### How we set the volume per atom of PbS (rock salt) by changing the share of S replaced by Te

What we set out to find was the share of S replaced by Te that brought the volume per atom of PbS (rock salt) to 28.3 Å³ within 0.5 Å³, using MACE-MPA-0 calculations in MACE 0.3.16. Only the settings 0, 25, 50, 75 and 100 % are admissible for the calculations.

At 0 %, the starting point, the calculation gave 27.3 Å³.

That first run, at the outermost setting, gave a value that was too low. Nothing lay past it, so we went the other way to 25 %, and the result was 29.6 Å³.

In the end no setting worked. The target of 28.3 Å³ lay between the results for 0 % and 25 %, which were neighbours, but neither result fell within the tolerance. The closer one was 0 %, with 27.3 Å³. A straight line between the two results reached the target at about 11 %.